### Finding the strain along [111] under uniaxial stress at which GaAs (zinc blende) reaches a given phonon-limited hole mobility at 300 K

Aim: find the strain along [111] under uniaxial stress at which GaAs (zinc blende) has a phonon-limited hole mobility at 300 K of 754 cm²/(V s) (tolerance 20 cm²/(V s)). Method: r2SCAN, run in VASP. The mobility also draws on other calculations: HSE06 bands from VASP, and GGA electron–phonon couplings from Quantum ESPRESSO. We are restricted to 0, +1.2, +2.4 and +3.6 %. Any other setting cannot be run.

At +1.2 % the result is 546 cm²/(V s). Too low so far, and one run does not show which way to move. Second run at +3.6 %: 767 cm²/(V s). That meets the target of 754 cm²/(V s) within tolerance. No further runs needed. Interpolated between runs: 754 cm²/(V s) exactly at roughly +3.46 %.